Search among crystals that contain gallium for a target band gap

The aim of this search is a band gap of 0.5 eV within 0.1 eV among 14 crystals that contain gallium. The band gap of each candidate was calculated individually with PBE+D3(BJ) in GPAW 26.7.0.

Earlier calculations provide the mean nearest-neighbour distance for each candidate, as listed in the following table.

| candidate | structure | mean nearest-neighbour distance (Å) |
|---|---|---|
| Ga6TeSe3S2 | P321 | 2.441 |
| Al2Ga3As4P | Cm | 2.424 |
| AlGa3O6 | Cm | 1.894 |
| Al6Ga2Te2Se3S3 | P3m1 | 2.458 |
| LuGaAsP | Pmm2 | 2.498 |
| Ga5In3TeSe7 | Cm | 2.519 |
| GaIn3Se4 | P1 | 2.595 |
| GaIn3Te2Se2 | Cm | 2.652 |
| GaTlTeSe | P6_3mc | 2.657 |
| GaInCu2Te4 | I-4 | 2.598 |
| GaSe | R3m | 2.467 |
| Al3GaP4 | P-43m | 2.364 |
| Al2GaAs3 | I-4m2 | 2.457 |
| Li3AlGaInO6 | Cm | 2.012 |

Earlier results for crystals that contain gallium show that those with a larger mean nearest-neighbour distance mostly have a smaller band gap. I used this to guide the choice of the next candidate.

1. The band gap of Al6Ga2Te2Se3S3, the first candidate, is 0.8 eV.
2. To bring the result down, I turned to Ga5In3TeSe7, which has a larger mean nearest-neighbour distance of 2.519 Å. Its result is 0.5 eV.

The search therefore ends here, with this crystal as the one sought.